The target is a lattice parameter c of 12.0294 Å for SnPb3S4 (P4/mmm), with a tolerance of 0.0200 Å. The setting varied is share of S replaced by I. Each run is a PBE calculation in Quantum ESPRESSO 7.5. Runs are available only at 0, 6.25, 12.5 and 25 %.

At 0 %, the first result is 11.9638 Å. The search began at the end of the range. That first value was too low. So the remaining settings all lie on one side. Next comes 12.5 %, which gives 12.0911 Å.

The next setting comes from a straight line through the last two runs, which gives about 6.4 %. The nearest available choice is 6.25 %. The run there gives 12.0354 Å. This lies close enough to the target of 12.0294 Å. The search stops after three runs.